The aim is to find, among 12 crystals that contain gallium, a crystal whose volume per atom is 31.9 Å³, to within 0.8 Å³. Candidates are calculated one after the other using PET-MAD-S 1.6 in UPET 0.3.1. Each candidate's mean atomic mass is already available, as listed here.

\begin{tabular}{lr}
\hline
candidate & mean atomic mass (u) \\
\hline
CaGa2 (I4\_1/amd) & 59.84 \\
GaIr (R-3m) & 130.97 \\
GaIn3N4 (R-3m) & 58.78 \\
GaIn2Sb2As (Pm) & 102.97 \\
GaInP2 (R3m) & 61.62 \\
Al3Ga4P7 (R3m) & 41.19 \\
GaIn3Te4 (I422) & 115.57 \\
Al5GaSb4As2 (Pm) & 70.13 \\
GaIn5Sb3P3 (Pm) & 91.84 \\
Al3Ga2Sb5 (I-4m2) & 82.92 \\
GaCuO2 (P6\_3/mmc) & 41.32 \\
Ga2TeS2 (I4/mmm) & 66.23 \\
\hline
\end{tabular}

As a guide, earlier results show that crystals that contain gallium with a higher mean atomic mass mostly have a larger volume per atom.

The first crystal calculated is Al5GaSb4As2. Its volume per atom is 27.1 Å³. Since the result is below the target, a crystal with a higher mean atomic mass comes next. GaIn5Sb3P3, at 91.84 u, gives 29.1 Å³. The last two results, joined by a straight line, suggest a mean atomic mass of about 122.23 u. Next is therefore GaIn3Te4, at 115.57 u, the nearest remaining candidate, giving 32.2 Å³. This is the crystal that was being looked for, so the search ends here.